Setting the density of ScBP2 (Amm2) by adjusting the pressure

We look for the pressure that brings the density of ScBP2 (Amm2) to 3.303 g/cm³, allowing a deviation of 0.020 g/cm³. Each run uses PBEsol in SIESTA 5.4.2. Keep in mind that the crystal can be computed at 0, 4, 8 and 12 GPa only.

Starting at 0 GPa, we obtain 3.142 g/cm³.
It is known that pressure raises the density. Since the value so far is too low, this points the search toward 4 GPa, and that setting gives 3.300 g/cm³.
This is within the tolerance of the target, so the search ends here.